Finding a crystal with a set elastic constant C12 among crystals that contain zinc

This section searches 15 crystals that contain zinc for an elastic constant C12 of 126.19 GPa, within 5.00 GPa. Each candidate is calculated in turn with PET-MAD-S 1.6 in UPET 0.3.1.

The following table gives the volume per atom of each candidate. The values come from earlier calculations.

| candidate | volume per atom (Å³) |
|---|---|
| Zn3Cd5SeS7 (R3m) | 23.5 |
| Ca4ZnBi (P4mm) | 32.1 |
| LiZnPTe4 (I-4) | 31.5 |
| ZnSiBi2 (P3m1) | 31.1 |
| Ba2ZnH6 (I4/mmm) | 13.6 |
| Zn3Be2SeS4 (I-4m2) | 18.0 |
| ZnPbSe2 (R-3m) | 23.7 |
| Zn4SeS3 (P-43m) | 20.4 |
| Zn4SeO7 (F-43m) | 12.3 |
| Cs2CaZnBr6 (Fm-3m) | 33.1 |
| TiZn2AuPd4 (R-3m) | 15.1 |
| MgZn3Bi2S (P4/mmm) | 25.5 |
| Zn5SeS4 (R3m) | 20.2 |
| MgZn3Sb2S (P4/mmm) | 23.8 |
| SrZrZn6Ge3 (P-6) | 17.9 |

Among crystals that contain zinc, a larger volume per atom mostly goes with a lower elastic constant C12. The search uses this to pick candidates.

The search starts with LiZnPTe4. The result is 10.73 GPa. This result is too low. A crystal with a smaller volume per atom is therefore next. This is Zn4SeO7, with a volume per atom of 12.3 Å³. It gives 128.16 GPa. This is within the tolerance. This crystal is the one sought.